For HfAl (Cmcm), the mean nearest-neighbour distance depends on the pressure. Runs with PET-OMAD-S in UPET 0.3.1 are used to find where it equals 2.6602 Å, within 0.0060 Å. Only the settings 0, 5, 10, 15 and 20 GPa can be computed.

At 0 GPa, the calculation yields 2.7320 Å.

The value so far is too high. It is known that pressure usually brings the atoms closer together. The next setting is therefore 5 GPa, on the side this points to. It gives 2.6943 Å.

A linear estimate from the last two runs puts the target near 9.5 GPa. We run at 10 GPa, the closest available setting, and obtain 2.6608 Å.

This lies within the tolerance. The search ends here.